**Finding a target effective electron mass among crystals of three elements**

Among 16 crystals of three elements, the task is to find one with an effective electron mass of 1.725 mₑ, within 0.040 mₑ. Candidates were run with r2SCAN+D4 in VASP 6.6.1, one by one. Be aware that the structures were not relaxed with the same method. The relaxation was done earlier with PBE+D3(BJ). Earlier calculations give the following values of band gap for the candidates.

```
candidate         band gap (eV)
BSbN2 (R3)                  2.7
Bi2Te2S (R-3m)              0.3
CuTe2I (P2_1/c)             0.9
CuTe2Cl (P2_1/c)            0.6
AlBN2 (R3)                  2.6
GaIn3Se4 (Pm)               0.7
In4Se3S (Pmn2_1)            0.9
MgAl2S4 (R-3m)              2.5
GaInS2 (P-6m2)              1.4
InSbSe3 (R3m)               0.5
Bi4Se5S (C2/m)              0.4
AgSO3 (P2_1/m)              1.6
LiIO4 (I4_1/a)              2.2
AlInSe3 (Cm)                0.7
Ga5InTe6 (Cm)               1.0
Al2SeS (P6_3mc)             1.5
```

Earlier results for crystals of three elements show that those with a larger band gap mostly have a larger effective electron mass. This guides the choice of the next candidate.

Starting with AlBN2, the calculated effective electron mass is 0.527 mₑ. The value falls short, which points to a crystal with a larger band gap. Next is BSbN2 (2.7 eV), giving 1.749 mₑ. That matches the target of 1.725 mₑ, and the search ends with this crystal.